Which of 15 crystals of three elements has a band gap of 0.81 eV, within 0.20 eV? The band gap is calculated with G0W0@LDA in ABINIT 10.8.3, one candidate at a time. The structures used here had been relaxed beforehand with a different method, r2SCAN. Each candidate's mean atomic mass is already available. Here they are.

```
candidate         structure  mean atomic mass (u)
AgNbO3     cubic perovskite                 49.75
HfGeO4                P-4m2                 52.52
K3SeF                 Pm-3m                 43.05
CaLiBr3    cubic perovskite                 57.35
NaNbO3     cubic perovskite                 32.78
LiBrO3                  R3m                 26.97
InAlSb2               P-4m2                 96.33
CsGeCl3    cubic perovskite                 62.38
BaTiO3                 P4mm                 46.64
CsK2P               Heusler                 60.52
CsGeI3     cubic perovskite                117.25
YNbO4                  Cmmm                 40.97
CsCaF3     cubic perovskite                 46.00
NaNbO3                  R3m                 32.78
NaLi2Sb             Heusler                 39.66
```

Among crystals of three elements, a higher mean atomic mass has mostly gone with a smaller band gap in earlier results. That is used here to pick candidates. First up is NaNbO3 (R3m), which gives 3.98 eV. The result is above the target. Moving to a higher mean atomic mass, we try CsGeCl3 (62.38 u), which gives 1.87 eV. Too high, so the next pick has a higher mean atomic mass. That is InAlSb2, at 96.33 u, and it comes out at 0.87 eV. This is the crystal we were looking for, found after three runs.